Among 15 crystals that contain phosphorus, I look for one with a density of 4.74 g/cm³, within 0.10 g/cm³, calculating one candidate at a time with r2SCAN+rVV10 in VASP 6.6.1.

Here is the known mean atomic mass of every candidate.

| candidate | structure | mean atomic mass (u) |
|---|---|---|
| ScPbPBr2 | P-6m2 | 88.6 |
| AlInP2 | P-4m2 | 50.9 |
| BPO4 | I-4 | 17.6 |
| Ga3AsP2 | I-4m2 | 57.7 |
| GaInP2 | P3m1 | 61.6 |
| BP | wurtzite | 20.9 |
| AgBiP2Se6 | R-3 | 85.3 |
| InP | zinc blende | 72.9 |
| GaSbP2 | P3m1 | 63.4 |
| Al2GaP3 | P3m1 | 36.1 |
| B3PN2 | Cmcm | 15.2 |
| In4AsPN2 | P-42m | 74.1 |
| In2SbP | P4mm | 95.6 |
| SnPI | P3m1 | 92.2 |
| InP | wurtzite | 72.9 |

Earlier results for crystals that contain phosphorus show that those with a higher mean atomic mass mostly have a higher density, and I use that to guide the choice.

My first calculation is for Al2GaP3 and gives 2.95 g/cm³. That is too low, so I take a crystal with a higher mean atomic mass next: In4AsPN2, whose mean atomic mass is 74.1 u. It gives 5.97 g/cm³. A linear estimate places the target at a mean atomic mass near 58.6 u. Among the remaining crystals, Ga3AsP2 with 57.7 u is closest. It gives 4.59 g/cm³. From the last two results, a straight line gives about 59.5 u for the mean atomic mass. I take GaInP2 (61.6 u), the nearest candidate left, and get 4.50 g/cm³. Against the rule of thumb, GaInP2 takes me further from the target. Clearly more than the mean atomic mass matters. Since the result lies below the target, I pick GaSbP2, whose mean atomic mass is higher at 63.4 u. It gives 4.06 g/cm³. GaSbP2 goes the wrong way, contrary to the rule of thumb. The mean atomic mass alone does not decide the result. Since the result lies below the target, I pick InP (zinc blende), whose mean atomic mass is higher at 72.9 u. It gives 4.75 g/cm³. This meets the target 4.74 g/cm³ within the tolerance, and the search ends with this crystal.